Choosing the strain along [010] under uniaxial stress that gives AlGaAsP (Pmm2) a wanted band gap

This search concerns AlGaAsP (Pmm2) and its band gap. The target is 0.912 eV, with a tolerance of 0.010 eV. The setting to vary is the strain along [010] under uniaxial stress, and the runs use PBEsol in VASP. The available settings are limited to -2.4, -1.6, -0.8 and 0 %.

The search starts at 0 %. The result is 1.123 eV. With the starting setting at the edge of what is available and its result above the target, the search can only proceed in one direction. It moves to -1.6 %, where the calculation returns 0.989 eV.

By a linear estimate, the target lies at about -2.52 %. We take the nearest available setting, -2.4 %. The result is 0.914 eV. That meets the target of 0.912 eV. No further runs are needed.